There are 11 crystals that contain arsenic to choose from. The target is a density of 3.220 g/cm³, with a tolerance of 0.100 g/cm³. The candidates are calculated one after another with PET-OMAD-S in UPET. The mean atomic mass does not need to be calculated. The table lists it for every candidate.

| candidate | structure | mean atomic mass (u) |
|---|---|---|
| MgZnSi2Sb2As2 | C2 | 67.40 |
| In3AgAs2Se2 | P-4m2 | 95.01 |
| K10Au2As3P | P3m1 | 65.04 |
| LuZn3As2P | P-6m2 | 78.85 |
| BaAgAs | P-6m2 | 106.71 |
| BaPb2As2 | P-3m1 | 140.31 |
| LiLaCdAs2 | Pmmm | 81.62 |
| Al3BAs2P2 | P3m1 | 37.94 |
| Al4Ga4AsP7 | P3m1 | 42.41 |
| MgGeAsP | R3m | 50.71 |
| AlGa3As2N2 | Pm | 51.75 |

Among crystals that contain arsenic, a higher mean atomic mass mostly goes with a higher density. This is known from earlier results. It helps us choose the next candidate. The search begins with MgZnSi2Sb2As2. Its density is 4.430 g/cm³. This result is too high. So the next candidate should have a lower mean atomic mass. I chose Al4Ga4AsP7, with a mean atomic mass of 42.41 u. It gives 3.419 g/cm³. The last result is above the target. So I looked for a lower mean atomic mass. Al3BAs2P2 has a mean atomic mass of 37.94 u and gives 3.255 g/cm³. This crystal meets the target. No further candidates need to be checked.